Finding the number of layers that gives HfS2 (CdI2 type) a chosen minimum direct gap

For HfS2 (CdI2 type), we search for the number of layers that gives a minimum direct gap of 2.92 eV within 0.01 eV. The calculations use HSE06 in VASP 6.6.1. We use crystal structures that were relaxed beforehand with PBE+D3(BJ). Calculations are possible at 1, 2, 3 and 5 layers and at no intermediate or further settings.

A first calculation at 3 layers gives 2.81 eV. This lies below the target, and a single run does not show which way to go, so we make a second run at 1 layer, which gives 2.99 eV. Since the results at 1 layer and 3 layers bracket the target, the next run is at 2 layers, between the two. It gives 2.92 eV. The run at 2 layers gives 2.92 eV, which meets the target of 2.92 eV. The search takes three runs.